The target is a band gap of 1.509 eV for GaAlP2 (R3m), with a tolerance of 0.010 eV. The setting varied is the biaxial strain in the (11-20) plane. Each run uses PBE in VASP 6.6.1. The set of possible settings was limited to 0, +1, +2 and +3 %.

The first run, at 0 %, gives 1.534 eV.

Since the first setting lies at one end of the range, a result that is too high leaves only one side open. The search moves to +2 %. This run gives 1.431 eV.

Since the target falls between the values at 0 % and +2 %, we run at +1 %. This gives 1.481 eV.

The search ends without a match. The target of 1.509 eV lies between the results for 0 % and +1 %. Neither result is within the tolerance. The best available setting is 0 %, which gives 1.534 eV. Linear interpolation places the target near +0.5 %.